At what biaxial strain in its plane does the mean nearest-neighbour distance of ZrHfTiSe6 (single layer) reach 2.637 Å, within 0.002 Å? We answer this with calculations using PBE in GPAW. Only the following settings are available for runs: -2.4, -1.2, 0, +1.2 and +2.4 %.

At 0 %, the starting point, the result is 2.628 Å.

At this stage the value is too low. Physics helps with the next step: stretching a crystal usually moves its atoms apart. We therefore choose +1.2 %, which gives 2.637 Å.

That is within the tolerance, and the search is complete.